For BaSn2PbO6 (P4/mmm), we want a uniaxial stress of 1.723 GPa (within 0.400 GPa) and ask which strain along [110] under uniaxial stress gives it. Calculations with r2SCAN in VASP were used to find out. The runs were limited to -1.6, -0.8, +0.8 and +1.6 %, so no other settings were available to us.

We started at −1.6 % and got −4.025 GPa. Since more stretching needs more tensile stress and our value was too low, it made sense to try −0.8 % next. That run gave −1.985 GPa. The linear estimate from the last two runs is about +0.65 %. We used +0.8 %, the nearest available setting, which gives 1.927 GPa. This meets the target of 1.723 GPa within the tolerance, which ends the search.

For reference, the following table collects every run described above in the order they were done.

```json
[
  {"strain (%)": -1.6, "uniaxial stress (GPa)": -4.025},
  {"strain (%)": -0.8, "uniaxial stress (GPa)": -1.985},
  {"strain (%)": 0.8, "uniaxial stress (GPa)": 1.927}
]
```